Which strain along [0001] under uniaxial stress gives CoNi3 (R-3m) the wanted mean nearest-neighbour distance

The task was to set the strain along [0001] under uniaxial stress so that CoNi3 (R-3m) had a mean nearest-neighbour distance of 2.4713 Å, within 0.0008 Å. Calculations with PET-OMat-S in UPET answered it. The available settings were -1.5, -1, -0.5 and 0 %. No others could be used.

The first run was at -0.5 %. It gave 2.4667 Å. The current value was too low. The next step followed from the fact that stretching a crystal usually moves its atoms apart. We chose 0 %. It gave 2.4712 Å. This was within the tolerance. The search stopped.